## Adjustment of strain along [100] under uniaxial stress to set the density of Pt3Ru5 (Pmm2)

The aim was to find the strain along [100] under uniaxial stress at which the density of Pt3Ru5 (Pmm2) reached 16.316 g/cm³, within 0.010 g/cm³. This was answered with PET-OMAD-S calculations in UPET. Runs were possible only at the following settings: -2, -1, 0, +1 and +2 %.

The run at 0 % came first and gave 16.250 g/cm³. The next setting, -2 %, was chosen on the side indicated by the fact that stretching a crystal usually lowers its density, as the value so far was too low. It gave 16.395 g/cm³. A linear estimate from the last two runs put the target at about -0.9 %. The run was made at -1 %, the nearest available, and gave 16.321 g/cm³. This was within the tolerance, and the search ended after three runs.